# Finding a crystal with a chosen change in volume per atom among point defects in crystals that contain molybdenum

Which of 9 point defects in crystals that contain molybdenum has a change in volume per atom of 4.3 %, within 0.2 %? The change in volume per atom is calculated for one candidate at a time with SevenNet-l3i5+D3(BJ) in SevenNet. For each candidate, the distance to the site's neighbours is already known from earlier calculations:

\begin{tabular}{lrrr}
\hline
candidate & crystal structure & defect & mean distance to neighbours (Å) \\
\hline
Mo4Te4Se3S & P3m1 & Sb-doped, cell of 36 atoms & 2.74 \\
Mo4Te3Se5 & P3m1 & Sb-doped, cell of 36 atoms & 2.72 \\
WMo3Se5S3 & P3m1 & 20\% As & 2.56 \\
MoTeSe & P-6m2 & Bi-doped, cell of 24 atoms & 2.98 \\
W2Mo2Te3S5 & P3m1 & Sb-doped, cell of 36 atoms & 2.79 \\
W2Mo2Se7S & Pm & P-doped, cell of 24 atoms & 2.42 \\
WMoTeSe3 & P3m1 & Br-doped, cell of 24 atoms & 2.60 \\
Mo2TeSe3 & Pmn2\_1 & Sb-doped, cell of 24 atoms & 2.80 \\
W2Mo2Se3S5 & P3m1 & Sb-doped, cell of 36 atoms & 2.70 \\
\hline
\end{tabular}

The choice is guided by a trend seen in earlier results for point defects in crystals that contain molybdenum: those with a larger distance to the site's neighbours mostly show a larger change in volume per atom.

The search starts with P-doped W2Mo2Se7S, whose change in volume per atom comes out as -0.6 %. Too low, so Sb-doped Mo2TeSe3 is tried next, with a larger distance to the site's neighbours of 2.80 Å. Its result is 4.3 %. With this result the target is met, and the search among the crystals is complete.